## Screening crystals of space group P4_2/mnm that contain oxygen for a target mean nearest-neighbour distance

The goal is a mean nearest-neighbour distance of 2.00 Å, within 0.02 Å, among 10 crystals of space group P4_2/mnm that contain oxygen. The candidates are calculated one by one with PET-OMat-S+D3(BJ) in UPET 0.3.1.

For guidance, the table below gives the known mean atomic mass of each candidate.

| candidate | mean atomic mass (u) |
|---|---|
| Be3B2O6 | 13.15 |
| GeO2 | 34.88 |
| ZrO2 | 41.07 |
| SnO2 | 50.24 |
| Li3CuO3 | 18.91 |
| TiO2 | 26.62 |
| O | 16.00 |
| MgTa2O6 | 53.58 |
| HfO2 | 70.16 |
| MgSb2O6 | 40.42 |

To pick candidates, we rely on what earlier results for crystals of space group P4_2/mnm that contain oxygen show: those with a higher mean atomic mass mostly also have a larger mean nearest-neighbour distance.

1. A first calculation for SnO2 gives a mean nearest-neighbour distance of 2.08 Å.
2. The target lies below this value. The next crystal should have a lower mean atomic mass, and ZrO2, at 41.07 u, is chosen. Its result is 2.11 Å.
3. Contrary to the rule of thumb, ZrO2 takes us further from the target, which shows that the mean atomic mass alone does not decide the outcome. We carry on from here. Because the result is too high, we choose GeO2 next, whose mean atomic mass of 34.88 u is lower. Its value is 1.89 Å.
4. Drawing a straight line through the two latest results suggests a mean atomic mass of roughly 37.98 u. The closest remaining crystal is MgSb2O6, at 40.42 u, which yields 2.01 Å.

That matches the target of 2.00 Å closely enough, and this crystal is the one the search was after.